# The biaxial strain in the (001) plane needed for a set in-plane stress of Ba2LaTaO6 (C2/m)

Search over biaxial strain in the (001) plane for Ba2LaTaO6 (C2/m), target in-plane stress 1.60 GPa within 0.40 GPa, using PBEsol in VASP 6.6.1. The settings are limited to -2, -1, +1 and +2 %.

First run at -2 %: -3.72 GPa. The value is too low. Since more stretching needs more tensile stress, the next setting is -1 %, which gives -1.84 GPa. A straight line through the last two results points to about +0.8 %. +1 % is the nearest setting and gives 1.70 GPa. This is within tolerance, and the search ends after three runs.